We look for the pressure that brings the volume per atom of NaMo6Se8 (R-3) to 18.20 Å³, with a tolerance of 0.10 Å³, using PBEsol calculations in VASP 6.6.1. The set of available settings is limited to 0, 2, 4 and 8 GPa.

A first run at 0 GPa yields 20.25 Å³.

The value so far is too high. Since pressure lowers the volume per atom, the next setting should be 4 GPa, which gives 19.03 Å³.

From a straight line through the two most recent points, the target lies near 6.7 GPa. At 8 GPa, the nearest available setting, the result is 18.21 Å³.

This is within the tolerance, so the search stops here.